The density of ScGaN2 (R-3m) depends on the biaxial strain in the (0001) plane. The setting at which it reaches 5.81 g/cm³, within 0.01 g/cm³, is located here by calculations with PBEsol in the unnamed code. It should be understood that results can be obtained solely at -1, -0.5, 0, +0.5 and +1 %.

The first run, at -1 %, gives 5.86 g/cm³.

The next run uses 0 % and gives 5.77 g/cm³. This setting was chosen because the value so far was too high, and stretching a crystal usually lowers its density.

A linear estimate from the last two results places the target near -0.44 %. The run is therefore made at -0.5 %, the closest setting available, and yields 5.81 g/cm³.

The result is thus close enough to the target, and the search is complete after three runs.